Runs with PET-OMat-S+D3(BJ) in UPET determine the biaxial strain in the (110) plane at which BaTiO3 (P4mm) has a volume per atom of 13.26 Å³, within 0.02 Å³. Runs are possible at -0.8, 0, +0.8 and +1.6 % only.

The initial setting is +1.6 %, and the result is 13.41 Å³.

The value so far is too high. Since stretching a crystal usually gives it more volume, the search moves to 0 %, which gives 13.10 Å³.

A linear estimate from the last two runs puts the target near +0.83 %. The run at +0.8 %, the closest setting available, gives 13.25 Å³.

With this result inside the tolerance, the search concludes after three runs.